Calculations with PBE in Quantum ESPRESSO are used to find, among 10 crystals that contain palladium, a crystal whose elastic constant C12 equals 43.7 GPa to within 4.0 GPa. Only one candidate is calculated at a time. The candidates are listed below together with their formation energy, taken from earlier calculations.

\begin{tabular}{lr}
\hline
candidate & formation energy (eV/atom) \\
\hline
InPd (CsCl type) & -0.49 \\
CaPd (CsCl type) & -0.66 \\
AuPdSn (I4/mmm) & -0.30 \\
VPd3 (Cu3Au type) & -0.23 \\
NiPd (P-3m1) & 0.08 \\
MnFePd6 (Fm-3m) & -0.18 \\
MnPd (P4/mmm) & -0.21 \\
Pd3Sn (Cu3Au type) & -0.49 \\
BePdF6 (R-3) & -1.84 \\
PdCu3N (Pm-3m) & 0.11 \\
\hline
\end{tabular}

For crystals that contain palladium, a higher formation energy has been found in earlier results to go mostly with a higher elastic constant C12, and the selection was guided accordingly.

For PdCu3N, the first candidate, the elastic constant C12 is calculated to be 114.5 GPa. With the result above the target, CaPd is selected next for its lower formation energy of -0.66 eV/atom. This yields 46.3 GPa. This is within the tolerance of the target, 43.7 GPa, and this crystal is therefore identified as the one sought. The search ended after two runs.